A target defect formation energy among point defects in crystals that contain molybdenum

There are 10 point defects in crystals that contain molybdenum to choose from, and the target is a defect formation energy of -1.9 eV, within 0.2 eV. Each candidate gets its own PBEsol calculation in Quantum ESPRESSO. For every candidate, the maximum shift of a host atom is known from previous calculations:

```
candidate  crystal structure                                     defect  max. shift of a host atom (Å)
TaWMo2N4                P3m1           C interstitial, cell of 33 atoms                           0.80
NiMoSi          half-Heusler        Mo-on-Si antisite, cell of 24 atoms                           0.18
AlPtMo6                 Pm-3               Pt vacancy, cell of 31 atoms                           0.05
SrMoSnO6                P312                O vacancy, cell of 26 atoms                           0.29
TiMoN                   P3m1        Ti-on-Mo antisite, cell of 27 atoms                           0.04
TaMoC2                 P-6m2        Ta-on-Mo antisite, cell of 36 atoms                           0.04
CrMoN2                  P3m1  N vacancy (site 4 of 4), cell of 31 atoms                           0.12
TiMo7N8                 P3m1  N vacancy (site 2 of 4), cell of 31 atoms                           0.07
TaMoN2                 P-6m2        Ta-on-Mo antisite, cell of 36 atoms                           0.01
YNbMo4                 F-43m         Nb-on-Y antisite, cell of 24 atoms                           0.03
```

Among point defects in crystals that contain molybdenum, a larger maximum shift of a host atom has mostly gone together with a higher defect formation energy in earlier results, and that pattern guides the search. The search starts with the O vacancy in SrMoSnO6, which gives 3.8 eV. Since the value is above the target, the Nb-on-Y antisite in YNbMo4 follows, its maximum shift of a host atom of 0.03 Å being smaller. It returns 0.1 eV. Above the target, then. Next in line is the Ta-on-Mo antisite in TaMoN2, chosen for its smaller maximum shift of a host atom of 0.01 Å, and it gives -2.0 eV. This crystal fits, and the search ends here.